**Search for a target minimum direct gap among crystals that contain aluminium**

Which of 12 crystals that contain aluminium has a minimum direct gap of 2.2 eV, within 0.1 eV? The minimum direct gap is calculated with PBEsol+D3(BJ) in GPAW, one candidate at a time. Earlier calculations give the volume per atom for every candidate, as listed below.

```
candidate,volume per atom (Å³)
AlAgSe2 (I-42d),23.4
InAlN2 (I-42d),12.5
AlN (wurtzite),10.4
Al2AsP (Pmn2_1),21.2
Al2GaAsP2 (P3m1),20.8
Al3Sb2As (P3m1),26.2
LiAlO2 (R-3m),8.0
AlTlAsP (R3m),24.1
Al3SbAsP (P3m1),23.4
AlGa2As2P (Imm2),21.6
AlBN2 (P-6m2),11.7
GaAlSb2 (P-4m2),27.9
```

For crystals that contain aluminium, earlier results link the volume per atom to the minimum direct gap: where the volume per atom is larger, the minimum direct gap is mostly smaller. The choice of candidates follows this.

The first candidate is AlAgSe2, with a minimum direct gap of 1.2 eV.

This is too low, so a crystal with a smaller volume per atom is next: Al2GaAsP2, at 20.8 Å³. It gives 1.7 eV.

The target lies above this value, so InAlN2, at a smaller volume per atom of 12.5 Å³, is calculated next: 1.4 eV.

Against expectation, InAlN2 gives a value further from the target. The volume per atom is not the whole story, and further candidates follow. With the value too low, the next candidate is AlN, with a smaller volume per atom (10.4 Å³). It yields 4.2 eV.

By a straight line through the two latest results, the target lies near a volume per atom of 11.9 Å³. The nearest remaining candidate is AlBN2, with 11.7 Å³, which gives 2.2 eV.

This is the crystal that was looked for, and the search ends.